**Finding the strain along [110] under uniaxial stress that gives Hg2Pt (P4/mmm) the wanted density**

For Hg2Pt (P4/mmm), I want to know at which strain along [110] under uniaxial stress the density equals 14.697 g/cm³ to within 0.008 g/cm³. I run VASP with r2SCAN at a series of settings to find out. For this question I am limited to the settings -3, -1.5, 0, +1.5 and +3 %, and I cannot place runs between them.

At 0 % I get 14.615 g/cm³. The value so far was too low. Since stretching a crystal usually lowers its density, I moved to −3 %, on the side this points to, and obtained 14.701 g/cm³. This is within the tolerance, so I stopped the search after two runs.